**Searching crystals that contain tin for a target elastic constant C11**

Which of 10 crystals that contain tin has an elastic constant C11 of 167.3 GPa, within 8.0 GPa? I calculate the elastic constant C11 with PET-OMAD-S in UPET, one candidate at a time.

From earlier calculations, I already have the mean nearest-neighbour distance for every candidate:

```
candidate   structure  mean nearest-neighbour distance (Å)
Si3Sn2C5          R3m                                1.951
InAg3Au3Sn      P-6m2                                2.907
TiSn5N8         F-43m                                2.067
SnO2         I4_1/amd                                2.062
ZnSnSb2         I-42d                                2.672
Be2GeSnP4         I-4                                2.225
CuAgSn           I4mm                                2.720
AgPd2Sn         F-43m                                2.772
GeSn2Se2S        P3m1                                2.785
CuAuSn2         P-3m1                                2.671
```

Earlier results for crystals that contain tin show that those with a larger mean nearest-neighbour distance mostly have a lower elastic constant C11. I used this to choose among the candidates.

GeSn2Se2S comes first, and its elastic constant C11 is 79.6 GPa. To bring the value up, I pick CuAuSn2, with a smaller mean nearest-neighbour distance (2.671 Å), and get 111.2 GPa. Since the value is below the target, I choose Be2GeSnP4, whose mean nearest-neighbour distance is smaller at 2.225 Å. Its result is 127.1 GPa. The result is too low. I move to a smaller mean nearest-neighbour distance and try TiSn5N8 (2.067 Å), which gives 291.5 GPa. The search ends here with no match. Judging by what I have computed and by the rule I followed, the mean nearest-neighbour distance should lie between 2.067 Å and 2.225 Å. Among the candidates I have not yet tried, none lies there. Of all the crystals I did compute, Be2GeSnP4 came closest, with 127.1 GPa.